# The share of Br replaced by I at which CaBr2 (Pnnm) reaches the density I was after

For CaBr2 (Pnnm), I searched for the share of Br replaced by I that sets its density to 4.036 g/cm³, within 0.030 g/cm³, using PBEsol in CP2K. I could only run the calculations at 0, 12.5, 62.5, 75 and 100 %, so the answer has to come from those settings.

I began with 0 %, which gives 3.444 g/cm³.

Because I had started at an extreme setting and fallen short, there was only one direction left to go. I moved to 12.5 % and obtained 3.540 g/cm³.

A straight line through the last two runs reaches the target at about 77 %. The nearest setting available is 75 %, and it gives 3.909 g/cm³.

The linear estimate from the last two runs is about 97 %. The nearest setting I can use is 100 %, which gives 4.054 g/cm³.

This falls within the tolerance, and I stopped there.